## Dependence of the strain normal to the plane of BaMg2Sb2 (P-3m1) on biaxial strain in the (0001) plane

The target is a strain normal to the plane of −1.0 % for BaMg2Sb2 (P-3m1), within 0.1 %. The corresponding biaxial strain in the (0001) plane is located by a sequence of PBE+D3 calculations in SIESTA 5.4.2. The available runs are restricted to -1.6, -0.8, +0.8 and +1.6 %, and no intermediate settings can be computed.

The first run, at +0.8 %, gives −0.5 %. The current value is too high. It is known that a crystal that is stretched in a plane usually gets thinner across it. The search therefore moves to +1.6 %, which yields −1.1 %. The result is within the tolerance, so the search is complete after two runs. Interpolation between the runs places the setting for exactly −1.0 % at about +1.467 %.